The aim is to find, among 11 crystals of the CsCl type, one with an elastic constant C44 of 34.52 GPa within 2.00 GPa. Candidates are calculated one at a time with PBEsol in the unnamed plane-wave code.

Earlier calculations give the mean nearest-neighbour distance of each candidate, listed below.

```
candidate  mean nearest-neighbour distance (Å)
LuAg                                      3.03
HfRu                                      2.78
MgAg                                      2.84
ZrRu                                      2.80
GdAg                                      3.13
TaNb                                      2.84
LaMg                                      3.38
TiRu                                      2.64
FeSn                                      2.67
TaCu                                      2.67
MgTi                                      2.88
```

The choice is guided by earlier results for crystals of the CsCl type: in these, a larger mean nearest-neighbour distance mostly accompanies a lower elastic constant C44. Starting with TaCu, the result is 74.92 GPa. As the value is above the target, GdAg is tried next, having a larger mean nearest-neighbour distance (3.13 Å). It yields 35.66 GPa. With the target at 34.52 GPa, this result is close enough, and the search concludes with this crystal.